### Finding the biaxial strain in the (001) plane that gives Mn2CoNi (P2/m) its desired mean nearest-neighbour distance

The aim here is to find the biaxial strain in the (001) plane at which Mn2CoNi (P2/m) attains a mean nearest-neighbour distance of 2.3895 Å, to within 0.0060 Å. The answer comes from calculations with SevenNet-0, run in SevenNet. Calculations are available only at the following settings: -2.4, -1.2, 0, +1.2 and +2.4 %.

At 0 %, the starting point, the calculation returns 2.4349 Å. It is well established that stretching a crystal usually moves its atoms apart. As the current result was too high, the setting −2.4 % was the sensible next choice, and it returned 2.3766 Å. The results at −2.4 % and 0 % bracket the target. A run at −1.2 %, which lies between them, yields 2.4058 Å. The target of 2.3895 Å lies between the results for −2.4 % and −1.2 %, two settings that sit next to each other, and both fall outside the tolerance. The better of them is −2.4 %, with 2.3766 Å. Were a setting between them available, linear interpolation indicates it would lie near −1.9 %.

The table below lists every run described above, in the order in which the runs were carried out.

| strain (%) | mean nearest-neighbour distance (Å) |
|---|---|
| 0 | 2.4349 |
| −2.4 | 2.3766 |
| −1.2 | 2.4058 |